The target is a band gap of 3.50 eV for AlGaO3 (R-3), within 0.02 eV, and the setting to be found is the thickness of a film with (0001) faces. All runs use LDA in VASP. Structural relaxation was done in advance with PBE, and these calculations start from the relaxed structures. Only the settings 4.5, 8.9, 13.4 and 17.9 Å can be used for the calculations.

The first run, at 8.9 Å, gives 3.42 eV.

This is too low, and one run alone does not show which way to go, so a second run is made at 13.4 Å. It gives 3.46 eV.

That step was in the right direction but too short. We go further, to 17.9 Å, which gives 3.50 eV.

With 3.50 eV at 17.9 Å, the target of 3.50 eV is met after three runs.